Among 11 films with (0001) faces, I looked for a work function of 4.082 eV to within 0.050 eV, calculating one candidate at a time with PBE in Quantum ESPRESSO.

I started from earlier calculations, which provide the mean nearest-neighbour distance of every candidate, as listed below.

```
candidate,crystal structure,film,mean nearest-neighbour distance (Å)
Ru(0001),hcp,12.9 Å,2.6123
Cd(0001),hcp,10.6 Å,3.0324
MnNiO3(0001),R-3,4.6 Å,1.8506
TaCo3(0001),R-3m,4.2 Å,2.4398
Sn2Pb3(0001),–,"15 Å, Sn at the surface",3.3885
In3Pd2(0001),P-3m1,11.3 Å,2.7852
GaCu3(0001),P6_3/mmc,6.4 Å,2.6140
Pd(0001),P6_3/mmc,11.3 Å,2.7877
CoCuAg(0001),–,"13 Å, Ag at the surface",2.5201
WPb2(0001),P6_222,10.2 Å,2.8843
Ti9SnPb2(0001),–,"7 Å, Pb at the surface",2.8749
```

Earlier results offer a useful hint for films with (0001) faces. Those with a larger mean nearest-neighbour distance mostly have a smaller work function, so I chose with that in mind.

The search opens with Cd(0001), whose work function turns out to be 3.833 eV.

Falling short of the target, I turned to a crystal with a smaller mean nearest-neighbour distance, Ti9SnPb2(0001) at 2.8749 Å. It gives 4.114 eV.

That meets the target of 4.082 eV, so this crystal is the one.